## Tuning the mean nearest-neighbour distance of Ta2NbC3 (P-6m2) by strain along [0001] under uniaxial stress

At which strain along [0001] under uniaxial stress does the mean nearest-neighbour distance of Ta2NbC3 (P-6m2) come to 2.1299 Å, within 0.0004 Å? We answer this with calculations using PET-MAD-S 1.6 in UPET. We restrict the calculations to the settings -3, -2, -1 and 0 %, since the setup admits no others.

Starting at 0 %, we find 2.1277 Å. With the first setting at the edge of the range and its value too low, the search has only one direction to go. It proceeds to −1 %, which gives 2.1298 Å. This lies within the tolerance, and the search ends after two runs.